Target: a density of 6.56 g/cm³ for InSb3Te4Se2 (Cm), within 0.01 g/cm³. Setting to vary: biaxial strain in the (001) plane. Each value is calculated with MACE-MPA-0+D3(BJ) in MACE. The available settings are -3.6, -2.4, -1.2 and 0 %. No other values can be run.

Starting at 0 % gives 6.44 g/cm³. So far the value is too low. Physics helps here: stretching a crystal usually lowers its density. The next run therefore uses -1.2 % and gives 6.50 g/cm³.

A straight line through the last two runs reaches the target at about -2.4 %. The nearest available setting is -2.4 %. It gives 6.56 g/cm³. The tolerance is met, and no further run is needed.